The question is which biaxial strain in the (100) plane brings the strain normal to the plane of AuRuGe2 (Pmn2_1) to -1.91 %, within 0.30 %. Each run uses PET-MAD-S 1.6 in UPET. Runs can be made at -2, -1, +1 and +2 % and at no other settings.

Run one: -1 %, with 1.26 %. Because a crystal that is stretched in a plane usually gets thinner across it, a value that is too high points to +2 %. That setting gives -2.84 %.

A straight line through the last two runs reaches the target at about +1.3 %. The nearest available setting, +1 %, gives -1.34 %. Neither +1 % nor +2 % gives a result within tolerance of the target, -1.91 %, although the target lies between their results. The nearer one is +1 % (-1.34 %). By a straight line between the two, the target would be reached at about +1.4 %.